The task: find, among 10 crystals that contain oxygen, a crystal whose band gap equals 2.0 eV to within 0.2 eV. AM05 calculations in ABINIT handle one candidate at a time. The structures come from a prior relaxation with LDA. We start from the known mean atomic mass of all candidates:

```
candidate  structure  mean atomic mass (u)
Al2O3           C2/m                  20.4
SiGeO4          Cmmm                  27.5
WClO2         P4/mmm                  62.8
HfSi2O6         C222                  36.7
SiO2        P4_32_12                  20.0
Ta2O5           Pmm2                  63.1
TiSiO4          Cmmm                  23.3
CdSnO3           R-3                  55.8
SnSiO4          Cmmm                  35.1
GeO2          P3_121                  34.9
```

Earlier results for crystals that contain oxygen show that those with a higher mean atomic mass mostly have a smaller band gap. We use this to guide the choice.

First we compute HfSi2O6 and find a band gap of 5.2 eV.

We need a higher mean atomic mass and take Ta2O5, with 63.1 u. It returns 2.1 eV.

This meets the target 2.0 eV, so this crystal is the one we look for. The search ends after two runs.